Calculations with PBEsol in VASP are used to find the share of In replaced by Al that brings the volume per atom of GaIn3AsN3 (Amm2) to 13.027 Å³, within 0.200 Å³. Calculations are available only at the following settings: 0, 16.7, 66.7, 83.3 and 100 %.

The search begins at 83.3 %, with a result of 13.794 Å³. The result lies above the target, and one run cannot show which way to move. The run at 66.7 % gives 14.407 Å³. The last step went the wrong way, so the next run is on the other side, at 100 %. It gives 13.129 Å³. The value falls inside the tolerance around the target, 13.027 Å³, and the search ends.